One at a time, 10 crystals that contain silicon are calculated with r2SCAN+D3(BJ) in the unnamed plane-wave code until one has an effective hole mass of 0.4 mₑ, within 0.1 mₑ.

The band gap of the candidates, taken from earlier calculations, is listed below.

```
candidate,structure,band gap (eV)
ZnAg2SiS4,Pmn2_1,1.912
Si3CN4,Pm,1.260
ZrSiC2,P6_3mc,1.103
SiGe3S8,I-42m,1.474
Si3GeS8,I-42m,1.607
ScSiSe3,P-31m,1.391
Si3CO8,C2/m,3.674
ZnAl2SiO6,I4/m,2.567
Si4Se7S,P3m1,0.754
SiC3N4,Pm,1.776
```

For crystals that contain silicon, earlier results link a larger band gap to a larger effective hole mass in most cases, which guides the choice of candidate. For Si3CN4, the first candidate, the effective hole mass is 0.6 mₑ. This is above the target. A candidate with a smaller band gap should help, and Si4Se7S has one, at 0.754 eV. Its result is 0.4 mₑ. This crystal is the one looked for, found after two runs.